We search 10 crystals of space group P-3m1 for a Fermi velocity of 2.6 ×10⁵ m/s, within 0.1 ×10⁵ m/s. Each candidate is calculated in turn with revTPSS in VASP 6.6.1.

Earlier calculations give the mean nearest-neighbour distance of each candidate. The table lists these values.

```
candidate  mean nearest-neighbour distance (Å)
LiTiSe2                                  2.610
AlMoN2                                   2.060
NbMoN2                                   2.197
HfTaC2                                   2.293
LiTiS2                                   2.485
VMoN2                                    2.096
LiTiTe2                                  2.825
TiMoN2                                   2.143
TaNbC2                                   2.266
TaMoC2                                   2.226
```

The choice follows a trend seen in earlier results for crystals of space group P-3m1. Those with a larger mean nearest-neighbour distance mostly have a lower Fermi velocity.

The first candidate is HfTaC2. Its Fermi velocity comes out at 6.0 ×10⁵ m/s. The value exceeds the target. A larger mean nearest-neighbour distance is called for. LiTiTe2 has 2.825 Å and gives 2.6 ×10⁵ m/s. This is the crystal that was looked for. The search took two runs.